It is asked at which biaxial strain in the (10-10) plane the band gap of AlGa2InO6 (P-3m1) reaches 1.96 eV, within 0.01 eV. The question is answered by calculations with PBE in Quantum ESPRESSO. The settings open to calculation are restricted to -1.5, -0.75, 0, +0.75 and +1.5 %.

A first calculation is made at 0 %, giving 2.02 eV.

The value obtained is too high. To establish which way to go, a further run is carried out at +0.75 %, which yields 1.96 eV. This value lies within the tolerance of the target, so the search is concluded after two runs.